Calculations with r2SCAN in the unnamed plane-wave code are used to determine the pressure at which Zr4HfO10 (R-3m) reaches a lattice parameter c of 43.4146 Å, allowing a deviation of 0.0500 Å. Calculations are available only at 0, 5, 10, 15 and 20 GPa, so the answer can be given only in terms of these settings.

The search begins at 0 GPa, where the calculation yields 44.0235 Å. It is established that pressure usually shortens the lattice parameters. As the value found up to this point is too high, the search continued at 5 GPa, where the calculation gave 43.7523 Å. From a straight line through the last two results, the target should be reached at about 11.2 GPa, and the run at the nearest available setting, 10 GPa, yields 43.5014 Å. The change went the right way without going far enough, so a run further along, at 15 GPa, follows. It gives 43.2681 Å. At this point the search stops without success. The results for 10 GPa and 15 GPa enclose the target of 43.4146 Å, yet these neighbouring settings both miss the tolerance. Of the two, 10 GPa comes closest with 43.5014 Å, and a linear estimate between them puts the target at approximately 11.9 GPa.